Minimum direct gap of GeSe (single layer) as a function of biaxial strain in its plane

For GeSe (single layer), the minimum direct gap depends on biaxial strain in its plane. Which value gives 0.912 eV, within 0.006 eV? LDA calculations in CP2K decide. We may pick from 0, +0.5, +1 and +1.5 %. No other setting can be run.

First try: +1.5 %. This gives 0.990 eV. The first run used the setting at one end of the range. Its result was too high. Only settings on one side remain, so +0.5 % comes next. It gives 0.913 eV. The result matches 0.912 eV within the tolerance. We stop here.